Strain along [100] under uniaxial stress and the minimum direct gap of ThGeO4 (I4_1/amd)

For ThGeO4 (I4_1/amd), which strain along [100] under uniaxial stress gives a minimum direct gap of 3.94 eV within 0.01 eV? Calculations with PBEsol in the unnamed plane-wave code decide. Runs can be made only at -3, -2, -1 and 0 %.

First result, at -2 %, is 3.99 eV. The value is too high. One run does not give the direction, so a second run follows at 0 %: 4.07 eV. The linear estimate is about -3.3 %, and the nearest setting available is -3 %. It gives 3.94 eV. This is within the tolerance, and the search ends.

The runs, in order of execution:

| strain (%) | minimum direct gap (eV) |
|---|---|
| -2 | 3.99 |
| 0 | 4.07 |
| -3 | 3.94 |